The aim is to find the biaxial strain in the (110) plane that brings the volume per atom of TeSe2 (P4_32_12) to 33.110 Å³, within 0.080 Å³. Each run is a PBE calculation in VASP. For reference, the available settings are -1, 0, +1 and +2 %, and no others.

The search starts at 0 %, with a result of 32.552 Å³. The current value is too low. From physics, stretching a crystal usually gives it more volume, so the search steps to +2 %. This gives 33.682 Å³. From the last two runs, a linear estimate gives roughly +1.0 %. The next run is at +1 %, the nearest available setting, with a result of 33.099 Å³. The result meets the target within the tolerance, which ends the search after three runs.